This section reports on a search for the biaxial strain in the (0001) plane at which MgZn2CdO4 (P3m1) attains a mean nearest-neighbour distance of 1.9958 Å, with a tolerance of 0.0006 Å. All runs use PBEsol in VASP 6.6.1. Runs are possible at -1.5, -0.75, 0, +0.75 and +1.5 % and at no other settings.

The initial run was made at 0 % and produced 1.9909 Å. Because stretching a crystal usually moves its atoms apart, a value that is too low indicates which side of the range to pursue. The run at +0.75 % was chosen on that basis and yields 1.9942 Å. The direction of the last step was correct, but its size was not sufficient. Proceeding further to +1.5 % gave 1.9972 Å. Between the neighbouring settings +0.75 % and +1.5 % the result passes the target of 1.9958 Å, yet neither setting lies within the tolerance. The nearest result is that of +1.5 %, namely 1.9972 Å. Interpolating linearly, the target would be reached at roughly +1.15 %.